There are 11 crystals of four elements to choose from. We look for one with a density of 3.02 g/cm³, within 0.20 g/cm³. The density is calculated with LDA in CP2K, one candidate at a time. The following table gives the known mean atomic mass of every candidate.

| candidate | mean atomic mass (u) |
|---|---|
| Zn2In2Se3S (P4/mmm) | 78.7 |
| AlGa2BSb4 (R3m) | 83.0 |
| AlGa3SbAs3 (Pmm2) | 72.8 |
| MgZn2CdSe4 (Cm) | 72.9 |
| MgZn2CdTe4 (Pm) | 97.2 |
| Ti3Si4SnS16 (I-4m2) | 37.0 |
| InNi3Cu3Bi (Pm) | 86.3 |
| Al3B3PN5 (Cm) | 17.9 |
| Cd2SnPb2Te5 (R3m) | 139.6 |
| Rb2CdSe2O6 (R-3m) | 48.8 |
| Ga2InBi2P (I-4m2) | 117.2 |

We know something about crystals of four elements from earlier results. Their mean atomic mass and density mostly rise together. So a candidate with a higher mean atomic mass likely has a higher density.

The first calculation is for Zn2In2Se3S. It gives 6.45 g/cm³. The last result is too high. We therefore try Al3B3PN5, whose mean atomic mass of 17.9 u is lower. This gives 2.56 g/cm³. By a straight line through the last two results, we need a mean atomic mass of about 25.1 u. Ti3Si4SnS16 has 37.0 u, the nearest value left. Its result is 2.95 g/cm³. With 2.95 g/cm³, Ti3Si4SnS16 hits the target. The search ends after three runs.